# Searching among crystals of space group R-3m that contain chlorine for a wanted bulk modulus

The task is to find, among 8 crystals of space group R-3m that contain chlorine, a crystal with a bulk modulus of 19.1 GPa, give or take 0.3 GPa. Calculations with rev-vdW-DF2, carried out in VASP, are made for one candidate after another. The formation energy of every candidate is already known from earlier calculations, as the following table shows.

| candidate | formation energy (eV/atom) |
|---|---|
| CaCl2 | -2.59 |
| SnPbCl4 | -1.19 |
| CoCl2 | -0.68 |
| MnCl2 | -1.17 |
| La2GeCl2 | -1.81 |
| MgCl2 | -2.07 |
| NiCl2 | -0.76 |
| FeCl2 | -0.84 |

Among crystals of space group R-3m that contain chlorine, a higher formation energy has mostly gone together with a higher bulk modulus in earlier results, and the search uses this to decide which candidate to try.

Taking MnCl2 first, we obtain 24.4 GPa. Being above the target, the result points toward a lower formation energy, so we calculate MgCl2 (-2.07 eV/atom) and find 24.1 GPa. Because the last value is too high, the next candidate should have a lower formation energy. CaCl2, at -2.59 eV/atom, is chosen and yields 19.3 GPa. Because this result meets the target of 19.1 GPa within the tolerance, this crystal is the one the search was after.